# Adjusting biaxial strain in the (110) plane to set the minimum direct gap of AlB3N4 (P-4m2)

The aim is to find the biaxial strain in the (110) plane at which the minimum direct gap of AlB3N4 (P-4m2) equals 3.536 eV to within 0.009 eV. Calculations were performed with PBE in CP2K. All crystal structures were relaxed beforehand with r2SCAN. The computed settings are restricted to -3, -1.5, 0, +1.5 and +3 %.

At +1.5 %, the first calculation yields 3.510 eV. The result lies below the target. A second run at -1.5 %, needed to establish the direction, gives 3.363 eV. The last step went in the wrong direction, so the next run was made on the other side, at +3 %. It gives 3.532 eV. This is within the tolerance, and the search ends after three runs.